The goal is to find the pressure at which the mean nearest-neighbour distance of K2InBiI6 (Fm-3m) comes to 3.29 Å, give or take 0.01 Å. The tool for this is AM05, run in SIESTA. Runs were possible at a fixed set of values, namely 0, 1.5, 3 and 4.5 GPa.

The search begins at 0 GPa, which gives 3.37 Å.
A known effect guides the next step: pressure usually brings the atoms closer together. The value so far is too high. So the search moves to 3 GPa. That run gives 3.21 Å.
The last two runs define a straight line. It hits the target at roughly 1.5 GPa. At 1.5 GPa, the nearest setting, the value is 3.29 Å.
The value falls within the tolerance. With three runs, the search is complete.